## Finding the strain along [001] under uniaxial stress that gives Ca4ZnO5 (I4/mmm) a chosen mean nearest-neighbour distance

At what strain along [001] under uniaxial stress does the mean nearest-neighbour distance of Ca4ZnO5 (I4/mmm) come to 2.2617 Å, within 0.0040 Å? I answered this with PET-MAD-S 1.6+D3(BJ) calculations in UPET 0.3.1. It should be said that runs could only be carried out at -3, -1.5, 0, +1.5 and +3 %, and no intermediate settings were considered.

I started at 0 %, which gives 2.2362 Å. It is known that stretching a crystal usually moves its atoms apart. As the result up to this point was too low, this pointed towards +1.5 %, which gave 2.2494 Å.

A linear estimate from the last two runs puts the target at roughly +2.9 %, so the next run was at +3 %, the closest setting available. It gives 2.2622 Å. As this falls within the tolerance, no further runs were needed.